This part of the data set asks at which biaxial strain in the (001) plane the strain normal to the plane of Mn6GaInC2 (P4/mmm) reaches 1.048 %, within 0.200 %. The answer comes from calculations with MACE-MPA-0 in MACE. The data set contains runs for -3, -1.5, +1.5 and +3 %, and for no other settings.

The first run, at +3 %, gives -2.036 %. The value so far is too low. Since a crystal that is stretched in a plane usually gets thinner across it, the next run uses +1.5 %, which gives -1.009 %. From a straight line through the last two points, the target lies at about -1.5 %. The run at -1.5 %, which is closest to that, gives 0.992 %. Since this falls within the tolerance, the search is complete.